## Search over strain along [0001] under uniaxial stress for a given density in Ta2NbN3 (P-62m)

At which strain along [0001] under uniaxial stress does the density of Ta2NbN3 (P-62m) reach 11.56 g/cm³, within 0.01 g/cm³? This is answered with SevenNet-l3i5 calculations in SevenNet 0.13.0. The accessible settings are limited to 0, +1, +2 and +3 %, and no intermediate values can be run.

A first run at +2 % yields 11.63 g/cm³. So far the result is too high, and stretching a crystal usually lowers its density. This points to +3 % as the next setting, which yields 11.57 g/cm³. Here the result falls within the tolerance, which concludes the search.